**Tuning the density of Si (diamond) by biaxial strain in the (111) plane**

Using PBEsol in SIESTA 5.4.2, we looked for the biaxial strain in the (111) plane at which the density of Si (diamond) comes to 2.323 g/cm³, allowing a deviation of 0.007 g/cm³. The available runs are restricted to -2, -1, 0, +1 and +2 %, and intermediate settings were not computed.

A first calculation at 0 % yields 2.291 g/cm³.

So far the result is too low. Because stretching a crystal usually lowers its density, the search continued with −2 % and obtained 2.363 g/cm³.

A linear estimate from the last two runs points to about −0.9 %. We used −1 %, as near to this as possible, and found 2.327 g/cm³.

That is close enough to the target, 2.323 g/cm³, and the search stops here after three runs.